Problem: find the biaxial strain in the (100) plane for which the volume per atom of W2SeS3 (Cm) is 17.71 Å³, within 0.05 Å³. Method: calculations with PBE+D3(BJ), carried out in GPAW 26.7.0. The available settings are -2, -1, 0, +1 and +2 %, and no other values can be run.

A first run is made at 0 %, and it gives 17.99 Å³. It is known that stretching a crystal usually gives it more volume. Since the value so far is too high, this points the search toward -2 %, and that setting gives 17.47 Å³. The linear estimate from the last two runs is about -1.1 %. The closest setting we can use is -1 %, and there the result is 17.73 Å³. This is within the tolerance of the target, so the search ends here.